Let's find a crystal among 14 films with (010) faces whose electron affinity is 3.92 eV, within 0.06 eV. We run GPAW 26.7.0 with HSE06@PBE on one candidate at a time. Before any of this, the structures had already been relaxed with PBE.

Here is the band gap for each candidate, known from earlier calculations:

<table>
<tr><th>candidate</th><th>crystal structure</th><th>film</th><th>band gap (eV)</th></tr>
<tr><td>Ga3As2P(010)</td><td>Imm2</td><td>6.0 Å</td><td>1.05</td></tr>
<tr><td>AlGa2N3(010)</td><td>Imm2</td><td>14.3 Å</td><td>3.25</td></tr>
<tr><td>Cd4Te3Se(010)</td><td>Cm</td><td>6.9 Å</td><td>2.32</td></tr>
<tr><td>Al4As3P(010)</td><td>Cm</td><td>10.0 Å</td><td>1.52</td></tr>
<tr><td>Li2AlGaO4(010)</td><td>C2/m</td><td>4.3 Å</td><td>3.57</td></tr>
<tr><td>Al6SbAs4P(010)</td><td>Cm</td><td>12.3 Å</td><td>1.52</td></tr>
<tr><td>GeSn2Te2Se(010)</td><td>P2_1/m</td><td>6.5 Å</td><td>0.95</td></tr>
<tr><td>AlGaInP3(010)</td><td>Imm2</td><td>4.0 Å</td><td>2.46</td></tr>
<tr><td>CaMgC4(010)</td><td>Cm</td><td>3.7 Å</td><td>4.67</td></tr>
<tr><td>ZnCd3Te2Se2(010)</td><td>Cm</td><td>4.4 Å</td><td>2.72</td></tr>
<tr><td>Li2TaNbO6(010)</td><td>Amm2</td><td>13.3 Å</td><td>5.31</td></tr>
<tr><td>LaBO3(010)</td><td>P2_1/m</td><td>5.1 Å</td><td>5.88</td></tr>
<tr><td>ZnSiN2(010)</td><td>Pna2_1</td><td>12.6 Å</td><td>3.86</td></tr>
<tr><td>Cd3TeSeS(010)</td><td>Imm2</td><td>8.9 Å</td><td>1.82</td></tr>
</table>

To choose the next candidate, we lean on earlier results for films with (010) faces, which show that those with a larger band gap mostly have a smaller electron affinity.

1. First up is CaMgC4(010), with an electron affinity of 2.93 eV.
2. This is below the target. The next crystal is AlGaInP3(010), whose band gap of 2.46 eV is smaller. It gives 3.52 eV.
3. A straight line through the last two results puts the target at a band gap of about 0.96 eV. Of the crystals left, GeSn2Te2Se(010) comes closest with 0.95 eV, and it gives 3.90 eV.

This result is close enough to 3.92 eV, which makes it the crystal we were after.